Which biaxial strain in the (001) plane brings TiNbMoN3 (Amm2) to the set volume per atom

The question is at which biaxial strain in the (001) plane the volume per atom of TiNbMoN3 (Amm2) comes to 10.009 Å³, within 0.020 Å³. It is settled by LDA calculations run in VASP. Possible settings: -1.6, -0.8, 0, +0.8 and +1.6 % only.

At 0 % the result is 9.821 Å³. Current result too low, and stretching a crystal usually gives it more volume, so the search moves to +1.6 %. Result: 10.057 Å³. The results at 0 % and +1.6 % bracket the target. A run at +0.8 %, in between, gives 9.938 Å³. Neither +0.8 % nor +1.6 % is within the tolerance, although 10.009 Å³ falls between their results and no available setting lies between them. Best: +1.6 %, 10.057 Å³. Interpolating linearly gives about +1.28 %.